Search over biaxial strain in the (0001) plane for In4Se3S (P3m1): the band gap should come to 0.676 eV within 0.030 eV. Calculations: PBE+D3(BJ), GPAW. Calculations can be done at -1.5, -0.75, 0, +0.75 and +1.5 % only.

Run 1 at 0 % yields 0.472 eV. The value is below the target, and the direction is not yet known. Second run at -0.75 % gives 0.602 eV. Drawing a straight line through the last two results gives about -1.18 %. -1.5 % is the nearest setting and yields 0.731 eV. No setting meets the tolerance. The target of 0.676 eV lies between the results for -1.5 % and -0.75 %, two neighbouring settings, but neither is close enough. The closer one is -1.5 %, at 0.731 eV. A straight line between the two results reaches 0.676 eV at about -1.18 %.